Target: a mean nearest-neighbour distance of 2.636 Å for In3Ni2Au (Cccm), within 0.003 Å. Calculations with PBEsol in VASP search over pressure. Only the settings 0, 2.5, 5 and 7.5 GPa are available for runs.

Starting at 0 GPa gives 2.653 Å. It is known that pressure usually brings the atoms closer together. With the current value too high, the next setting is 5 GPa, giving 2.618 Å. On a straight line through the last two points, the target lies at about 2.4 GPa. A run at the nearest setting, 2.5 GPa, gives 2.635 Å. The result lies within tolerance, and the search is complete after three runs.